Finding a target ionisation energy among films with (010) faces that contain phosphorus

We search 10 films with (010) faces that contain phosphorus for an ionisation energy of 5.1 eV within 0.1 eV, running LDA in CP2K for one candidate after another. Structure relaxation was done earlier, with PBEsol. The table lists the band gap of each candidate, taken from earlier calculations.

| candidate | crystal structure | film | band gap (eV) |
|---|---|---|---|
| AlGa2AsP2(010) | Cm | 7.8 Å | 1.10 |
| Ga5SbAs2P2(010) | Cm | 4.0 Å | 1.50 |
| Ga4InAs2P3(010) | Cm | 4.0 Å | 1.63 |
| Ga2In2BiP3(010) | Cm | 6.1 Å | 0.18 |
| Al2B3P5(010) | Cm | 3.4 Å | 1.49 |
| B4PN3(010) | Cm | 5.4 Å | 2.52 |
| Al6As5P(010) | Cm | 6.0 Å | 0.32 |
| AlB3As2P2(010) | Cm | 6.8 Å | 0.39 |
| Al2In2As3P(010) | Cm | 4.1 Å | 1.74 |
| Ga4SbAsP2(010) | Cm | 4.0 Å | 1.50 |

The choice of candidate follows a trend seen in earlier results for films with (010) faces that contain phosphorus: a larger band gap mostly comes with a higher ionisation energy.

1. For Al2B3P5(010), the first candidate, the calculated ionisation energy is 5.8 eV.
2. The result is above the target. We move to a smaller band gap and try Ga2In2BiP3(010) (0.18 eV), which gives 5.0 eV.

This is the crystal the search was looking for.